The biaxial strain in the (0001) plane that gives AlGaSbP (R3m) a chosen minimum direct gap

The target is a minimum direct gap of 0.794 eV for AlGaSbP (R3m), with a tolerance of 0.009 eV. The setting varied is the biaxial strain in the (0001) plane. Each run uses r2SCAN in GPAW 26.7.0. The atomic positions and cell shapes were taken from a prior PBE relaxation. Runs were possible only at the settings -1, 0, +1 and +2 %.

The starting point is 0 %. It gives 0.735 eV. This undershoots the target. To learn which way to move, we try +1 %. The result is 0.675 eV.

A linear estimate from the last two points puts the target near -1.0 %. We run at -1 %, the closest setting available. The result is 0.789 eV. This value meets the target of 0.794 eV within the tolerance. The search is complete.